Finding the biaxial strain in the (001) plane that gives a target density for Zr2HfNb2N5 (Immm)

The aim is the biaxial strain in the (001) plane at which Zr2HfNb2N5 (Immm) has a density of 8.848 g/cm³ (tolerance 0.020 g/cm³). Runs were done with PBEsol in VASP 6.6.1. There are no runs outside 0, +1, +2 and +3 %, so intermediate settings cannot be checked.

Starting at +1 % gives 9.068 g/cm³. The value so far is too high. Since stretching a crystal usually lowers its density, the next setting to try is +2 %, which gives 8.960 g/cm³. A straight-line estimate through the last two runs gives about +3.0 %. Running the nearest setting, +3 %, yields 8.851 g/cm³. That is within the tolerance of the target, so the search stops here after three runs.